I want to find the share of S replaced by Te at which GaS (single layer) has a lattice parameter a of 4.117 Å, within 0.020 Å. For this, I run PBE calculations in GPAW 26.7.0. The protocol allows runs at 0, 25, 50, 75 and 100 % and at no other settings.

I start at 25 %. The result is 3.776 Å.

With the value below the target and only one run done, I probe at 50 %. The result is 3.901 Å.

The linear estimate from the last two runs is about 93 %. The closest setting is 100 %. It gives 4.130 Å.

That meets the target of 4.117 Å within the tolerance, and the search ends after three runs.

The following table records each of the runs above, in the order in which they were made.

\begin{tabular}{lr}
\hline
share replaced (\%) & a (Å) \\
\hline
25 & 3.776 \\
50 & 3.901 \\
100 & 4.130 \\
\hline
\end{tabular}